# Screening crystals of three elements for a target effective hole mass

The search covers 16 crystals of three elements for an effective hole mass of 0.728 mₑ ± 0.060 mₑ. Each candidate is calculated separately with r2SCAN in VASP. The table lists the band gap of every candidate, taken from earlier calculations.

| candidate | band gap (eV) |
|---|---|
| Hf2TiO6 (P-3m1) | 2.26 |
| Cd3HgS4 (P3m1) | 0.94 |
| Fe2TeSe3 (Pm) | 0.46 |
| BaLi2O2 (I4_1/amd) | 3.39 |
| VGaO4 (Cmcm) | 3.50 |
| Ga2BP3 (P3m1) | 1.14 |
| ZrHf3O8 (P2/m) | 4.28 |
| Y2ScN3 (Immm) | 0.51 |
| Cd3Te2S (Cm) | 0.71 |
| Si3GeC2 (Cmc2_1) | 1.44 |
| K2CuSb (Cmcm) | 1.34 |
| HfSnS4 (Pc) | 0.70 |
| Mg2SeS (Cm) | 3.59 |
| Al6As5P (Pm) | 1.70 |
| CsTlBr3 (Fm-3m) | 0.58 |
| Zn2CdTe3 (Cmc2_1) | 1.58 |

The choice is guided by earlier results for crystals of three elements: where the band gap is larger, the effective hole mass is mostly larger as well.

The search starts with Cd3HgS4: effective hole mass is 0.303 mₑ. Al6As5P follows, chosen for its larger band gap of 1.70 eV. Result: 0.282 mₑ. The rule of thumb fails for Al6As5P: its result is further from the target. Factors besides band gap play a part. To raise the value, Hf2TiO6 (band gap 2.26 eV, so larger) is tried: 0.700 mₑ. The target is met within the tolerance, and this crystal ends the search.